The task is to find, among 9 crystals that contain silicon, one whose maximum zone-centre phonon frequency without LO shift equals 275.71 cm⁻¹ within 30.00 cm⁻¹. Calculations with r2SCAN in the unnamed plane-wave code are done one candidate at a time. The mean nearest-neighbour distance of each candidate is known from earlier calculations. The values are listed below.

| candidate | structure | mean nearest-neighbour distance (Å) |
|---|---|---|
| Pt2Si | antifluorite | 2.4668 |
| Lu2Si2O7 | C2/m | 1.7311 |
| ZrTiSi2 | Pmn2_1 | 2.5344 |
| Si2GeSnO8 | P1 | 1.6754 |
| Si4SnC5 | I-4 | 1.9127 |
| SiF3 | Fm-3m | 1.7584 |
| Y2SiGeO7 | Cm | 1.7785 |
| Th2Si | I4/mcm | 3.0918 |
| ZnCu2SiS4 | I-4 | 2.2095 |

We draw on earlier results for crystals that contain silicon. In these, a larger mean nearest-neighbour distance usually comes with a lower maximum zone-centre phonon frequency without LO shift. The search is guided accordingly.

We begin with Y2SiGeO7. The result is 1031.76 cm⁻¹. The result lies above the target. We therefore turn to a crystal with a larger mean nearest-neighbour distance: Th2Si, at 3.0918 Å. Its value is 273.16 cm⁻¹. This is the crystal we were looking for.